Which of these 11 chlorine-doped crystals has a change in volume per atom of 3.470 %? We accept anything within 0.200 % and check candidates one by one with SevenNet-l3i5 calculations in SevenNet. Earlier calculations give us the distance to the site's neighbours of every candidate, as listed here:

| candidate | crystal structure | defect | mean distance to neighbours (Å) |
|---|---|---|---|
| LaHO | P4/nmm | Cl-doped, cell of 24 atoms | 2.87 |
| CaF2 | fluorite | Cl-doped, cell of 48 atoms | 2.64 |
| SiSn3O8 | Cmmm | Cl-doped, cell of 24 atoms | 2.42 |
| InAgO2 | R-3m | Cl-doped, cell of 28 atoms | 2.56 |
| CaCuO2 | P4/mmm | Cl-doped, cell of 32 atoms | 2.16 |
| AlGaO3 | R32 | Cl-doped, cell of 40 atoms | 2.25 |
| KLuS2 | C2/m | Cl-doped, −1.5% biaxial strain in the (10-10) plane, cell of 36 atoms | 2.86 |
| ThSiS | I4/mmm | Cl-doped, cell of 30 atoms | 2.97 |
| MgSiN2 | Pna2_1 | Cl-doped, cell of 32 atoms | 2.33 |
| Te | P3_121 | Cl-doped, cell of 27 atoms | 2.89 |
| Na6ZnSe4 | P6_3mc | Cl-doped, cell of 44 atoms | 2.90 |

Earlier results for chlorine-doped crystals show that those with a larger distance to the site's neighbours mostly have a smaller change in volume per atom, and we use this to guide the choice.

First up is Cl-doped CaF2, with a change in volume per atom of 2.766 %. This is below the target. The next crystal is Cl-doped InAgO2, whose distance to the site's neighbours of 2.56 Å is smaller. It gives 3.358 %. This is the crystal we were looking for, so the search ends here.